**ZrN (rock salt): biaxial strain in the (001) plane required for a given Fermi velocity**

Objective: a Fermi velocity of 9.86 ×10⁵ m/s ± 0.02 ×10⁵ m/s for ZrN (rock salt), reached by adjusting the biaxial strain in the (001) plane. Method: WC, run in Elk. Relaxation of the structures had been done separately with r2SCAN. Only -1.2, 0, +1.2 and +2.4 % are available as settings for the runs.

Starting at +2.4 %, the result is 9.68 ×10⁵ m/s.

Setting +1.2 % was chosen next. The first run, at the end of the available range, had given a value below the target, which leaves only settings on one side. The run with +1.2 % gives 9.87 ×10⁵ m/s.

The search ends here, since the result is close enough to the target. Total: two runs.